This example searches 10 crystals of space group P4/mmm for a volume per atom of 9.56 Å³, within 0.30 Å³. Using VASP with LDA, we calculate the candidates one by one.

Each candidate's mean atomic mass is known in advance. The values are as follows.

\begin{tabular}{lr}
\hline
candidate & mean atomic mass (u) \\
\hline
TaMoC2 & 75 \\
ZrMoN2 & 54 \\
TaRhW2 & 163 \\
TaRhRu2 & 122 \\
YAl5N6 & 26 \\
GeSnTe2 & 112 \\
TiNbC2 & 41 \\
RbNaPb2F6 & 64 \\
Ga2NiRu & 75 \\
Ru2SnPbO6 & 62 \\
\hline
\end{tabular}

The choice is guided by earlier results for crystals of space group P4/mmm. In these, a higher mean atomic mass mostly comes with a larger volume per atom.

The first candidate is TiNbC2, with a volume per atom of 10.33 Å³. This is above the target. A lower mean atomic mass should help. YAl5N6 has a mean atomic mass of 26 u, and its result is 9.43 Å³. This crystal therefore meets the target, and the search stops after two runs.